Screening crystals that contain potassium for a chosen minimum direct gap

The search covers 10 crystals that contain potassium, with a minimum direct gap of 7.060 eV, within 0.200 eV, as the aim. One candidate at a time is calculated with rSCAN in VASP. All structures used here had previously been relaxed with r2SCAN. Already known for each candidate is the mean atomic mass, listed as follows.

\begin{tabular}{lrr}
\hline
candidate & structure & mean atomic mass (u) \\
\hline
KPt2S3 & R-3m & 88 \\
KBe2BO3F2 & R-3c & 17 \\
K2SnCl6 & P4/mnc & 46 \\
K2TaSbO6 & P4/mmm & 48 \\
KHgSe & C2/m & 106 \\
K3BiCl6 & Fm-3m & 54 \\
KBe2BO3F2 & R32 & 17 \\
KLiNb2O6 & C2 & 33 \\
K6ZnCdH10 & I-42m & 23 \\
K5CuS3 & P-62m & 39 \\
\hline
\end{tabular}

For crystals that contain potassium, earlier results show that a higher mean atomic mass mostly goes with a smaller minimum direct gap, and this guides the choice.

The search starts with K6ZnCdH10, which gives 4.052 eV. Since the result is too low, KBe2BO3F2 (R-3c) is taken next, with its lower mean atomic mass of 17 u. It gives 6.939 eV. With this value inside the tolerance, the search is complete after two runs.